The task is to find, among 11 crystals that contain selenium, a crystal with a band gap of 3.25 eV give or take 0.09 eV. We work through the candidates one by one, using HSE06@PBE in GPAW. The structures used here come from an earlier relaxation with PBEsol.

The mean atomic mass of the candidates is already available and is listed here.

```
candidate             mean atomic mass (u)
ZrSe2 (Pbcn)                         83.06
BaMo2Se2O11 (Cmc2_1)                 41.45
Zn2Cd2TeSe3 (P3m1)                   90.01
Y4TeSeO4 (Cmmm)                      62.62
AlAgSeS (P-4)                        61.47
MgPbTeSe (R3m)                      109.52
Si2Se3S (C2)                         54.19
Cd8Te6SeS (Cm)                      110.99
ZnSe2 (Pa-3)                         74.44
MgBeCd2Se4 (Pmm2)                    71.75
RbGa2TlTe2Se2 (F222)                105.30
```

When choosing among crystals that contain selenium, it helps that a higher mean atomic mass has mostly gone with a smaller band gap in earlier results for such crystals. We let this guide the search.

We begin with BaMo2Se2O11, which gives 4.24 eV.

The result is above the target. We therefore move to a higher mean atomic mass and try Y4TeSeO4 (62.62 u), which gives 2.44 eV.

Drawing a straight line through the last two results, we expect the target near a mean atomic mass of 53.09 u. The closest remaining candidate is Si2Se3S, at 54.19 u, which gives 3.26 eV.

So this crystal is the one we were searching for, and we can stop here.